Sought here is the share of Te replaced by Se that gives ZnBe2CdTe4 (Cm) a mean nearest-neighbour distance of 2.330 Å within 0.010 Å. The values come from PET-OMat-S in UPET 0.3.1. At settings other than 0, 25, 50, 75 and 100 %, no runs can be done.

At 25 %, the first run gives 2.441 Å. Since the value is too high and a single run cannot tell the direction, 0 % is tried next, giving 2.534 Å. By a linear estimate, the target lies at about 55 %. Running at the nearest setting, 50 %, yields 2.402 Å. From the last two results, a straight line suggests roughly 77 %. The nearest choice is 75 %, which gives 2.359 Å. Following a straight line through the last two runs leads to about 92 %. At 100 %, nearest to that, the result is 2.329 Å. This falls within the tolerance, so the search for 2.330 Å ends with five runs.